We want to find the biaxial strain in the (100) plane at which Ta3NbO10 (Cm) has a volume per atom of 13.869 Å³, within 0.020 Å³. The runs are done with PBEsol, using VASP. We should keep in mind that runs can only be made at the following settings: -1.5, -0.75, 0, +0.75 and +1.5 %.

A first run at 0 % yields 13.800 Å³.

The value so far is too low. Since stretching a crystal usually gives it more volume, the next setting should lie on the side this indicates, and so we take +0.75 %, which gives 13.912 Å³.

No setting delivers a result within the tolerance. The target of 13.869 Å³ is bracketed by the adjacent settings 0 % and +0.75 %, but neither one is close enough. We therefore report +0.75 %, with 13.912 Å³, as the nearest, and note that a linear estimate puts the target at about +0.46 %.